To find the pressure at which FeNi (P4/mmm) has a mean nearest-neighbour distance of 2.4483 Å (within 0.0020 Å), I ran a series of PBEsol calculations in VASP 6.6.1. Please keep in mind that only 0, 2, 4 and 8 GPa can be computed. Intermediate settings are not accessible.

At 0 GPa, the calculation gives 2.4660 Å. At this point the result is too high. It is known that pressure usually brings the atoms closer together, so the search moves to 4 GPa. This gives 2.4485 Å. That is close enough to the target of 2.4483 Å, and the search concludes after two runs.